For Al2Co2Cu3 (R3m), which biaxial strain in the (0001) plane brings the volume per atom to 12.468 Å³, give or take 0.020 Å³? We find out by running PET-OMat-S in UPET. Only the settings -1, -0.5, 0, +0.5 and +1 % can actually be computed here.

Starting at 0 %, we obtain 12.397 Å³.

So far the result is too low. We know that stretching a crystal usually gives it more volume. That points us to +1 %, and this run gives 12.564 Å³.

A linear estimate from the last two points puts the target near +0.43 %, so we run at +0.5 %, the closest setting, and get 12.481 Å³.

That is within the tolerance, so the search ends here after three runs.